### Finding the biaxial strain in the (001) plane at which TiO2 (rutile) reaches a target in-plane stress

We wanted to find the biaxial strain in the (001) plane at which the in-plane stress of TiO2 (rutile) came to −5.32 GPa, within 1.00 GPa, and answered this with PBE calculations in Quantum ESPRESSO. Only -3, -1.5, +1.5 and +3 % were open to calculation, so the answer had to be chosen from among these values.

The search started with a run at +3 %, which gave 8.66 GPa.

The result so far was too high. Since more stretching needs more tensile stress, the next run used +1.5 %, which gave 4.70 GPa.

According to a straight line through the two latest points, the target lay near −2.3 %. A run at −3 %, as close to this as possible, gave −11.18 GPa.

From the last two runs, a linear estimate put the target at about −1.3 %. The nearest setting we could use was −1.5 %. It gave −5.34 GPa.

This fell within the tolerance, so the search was complete after four runs.